Target lattice parameter b of NiPt3Si4 (Pm): determination of the share of Si replaced by As

At which share of Si replaced by As does the lattice parameter b of NiPt3Si4 (Pm) reach 3.621 Å, within 0.002 Å? Calculations with PET-OMat-S in UPET 0.3.1 answer this. The choice of setting is restricted to 0, 6.25, 12.5 and 25 %.

First run: 12.5 %, with 3.599 Å.

This is too low, and one run does not show which way to go, so a second run follows at 6.25 %. It gives 3.586 Å.

A linear estimate from the last two runs puts the target near 23.1 %. The closest setting available is 25 %, which gives 3.621 Å.

This meets the target within the tolerance, and no further runs are needed.